## Selecting among films that contain gallium by electron affinity

The search covers 8 films that contain gallium for an electron affinity of 4.8 eV ± 0.1 eV. Each candidate is calculated separately with rev-vdW-DF2 in CP2K. Crystal structures were relaxed beforehand with PBEsol. Earlier calculations provide the following band gaps for the candidates.

```
candidate,crystal structure,film,band gap (eV)
Al2GaAs2P(11-20),P3m1,5.9 Å,0.3
GaInO3(001),C2/m,11.8 Å,0.6
Ga3AlN4(11-20),P3m1,6.3 Å,2.0
GaInS2(100),Pmn2_1,5.7 Å,0.8
Ga2SeS2(010),Cc,6.6 Å,1.8
Al2Ga3Sb4As(010),Cm,8.6 Å,0.7
GaCuSe2(110),I-42d,4.0 Å,1.8
AlGaIn3P5(010),Imm2,6.0 Å,0.3
```

For films that contain gallium, earlier results link a larger band gap to a smaller electron affinity in most cases. This trend guides which candidate comes next.

First run: Ga2SeS2(010), giving 4.1 eV. The value is too low. GaInS2(100), whose band gap is smaller at 0.8 eV, gives 4.7 eV. The result lies within the tolerance, so the search stops at this crystal.